**Target linear thermal expansion coefficient at 300 K of Ca (fcc): search over share of Ca replaced by Sr**

Which share of Ca replaced by Sr gives Ca (fcc) a linear thermal expansion coefficient at 300 K of 21.24 ×10⁻⁶/K, within 0.01 ×10⁻⁶/K? This is determined with PBEsol in VASP. No settings other than 0, 25, 50, 75 and 100 % are available for runs.

The first run, at 25 %, gives 20.66 ×10⁻⁶/K. The result lies below the target, and a single run gives no direction. The run at 50 % gives 21.20 ×10⁻⁶/K. Right direction, too short a step. The next run, at 75 %, gives 21.23 ×10⁻⁶/K. That is close enough to the target, so the search stops here.